Finding the biaxial strain in the (100) plane that gives Ca2SiO4 (I4/mmm) a set band gap

The task: find the biaxial strain in the (100) plane that gives Ca2SiO4 (I4/mmm) a band gap of 4.230 eV, within 0.007 eV. We calculate with PBEsol in Quantum ESPRESSO 7.5. We restrict the search to the settings we can compute, which are -1, 0, +1 and +2 %.

We begin with 0 %. This gives 4.297 eV. Too high. To find the direction we need a second point. At +2 % the result is 4.217 eV. Between 0 % and +2 % the value crosses the target. At +1 %, inside this range, we find 4.251 eV. The target of 4.230 eV sits between the results of +1 % and +2 %, two adjacent settings. Neither is close enough. So the search stops here. The nearer one is +2 %, which gives 4.217 eV. A straight line between them meets the target at about +1.6 %.

Read the table from top to bottom to follow the runs as they happened.

```
strain (%)  band gap (eV)
0                   4.297
2                   4.217
1                   4.251
```